### CdO (wurtzite): adjusting thickness of a film with (10-10) faces to reach a chosen mean nearest-neighbour distance

Using LDA in the unnamed code, we look for the thickness of a film with (10-10) faces at which the mean nearest-neighbour distance of CdO (wurtzite) comes to 2.121 Å, with a tolerance of 0.002 Å. The calculations are possible at 6.2, 9.3, 12.4 and 15.5 Å and at no other setting.

We begin with a run at 6.2 Å, which gives 2.078 Å.

I start at one end of the range, and the result falls short. This leaves settings on one side only. With 9.3 Å, the value becomes 2.097 Å.

The direction is right but the step is too small. At 12.4 Å, further along, the result is 2.111 Å.

Since the last step brings us closer without reaching the target, we go on to 15.5 Å, which gives 2.120 Å.

This meets the target of 2.121 Å within the tolerance, and the search finishes after four runs.

Here are all the runs described above, listed from first to last:

| thickness (Å) | mean nearest-neighbour distance (Å) |
|---|---|
| 6.2 | 2.078 |
| 9.3 | 2.097 |
| 12.4 | 2.111 |
| 15.5 | 2.120 |